My goal was to find, among 10 crystals that contain phosphorus, one whose Grüneisen parameter comes to 0.74 within 0.03. I ran PBEsol calculations in VASP 6.6.1 for one candidate at a time.

Earlier calculations give the formation energy for each candidate, as follows:

```
candidate	structure	formation energy (eV/atom)
La4SbP3	Pm-3m	-1.4109
SiP2	Pa-3	-0.2125
Cu3PSe4	P-43m	-0.1139
In2SbP	P-4m2	-0.0873
K2AuP	Cmcm	-0.4729
Sc4AsP3	Pm-3m	-1.5023
La4P3S	Pm-3m	-1.7787
TaNb3P4	C2	-1.0852
In3P2N	I-4m2	-0.0261
InB3P4	P-43m	0.0368
```

I chose with one rule in mind: for crystals that contain phosphorus, earlier results show the formation energy and the Grüneisen parameter mostly move in opposite directions, so a higher formation energy points to a smaller Grüneisen parameter. The first crystal I calculated was TaNb3P4, which gave 1.38. The result exceeded the target, and a candidate with a higher formation energy was chosen, InB3P4 at 0.0368 eV/atom. This gave 0.75. So this is the crystal I was looking for, and I stopped after two runs.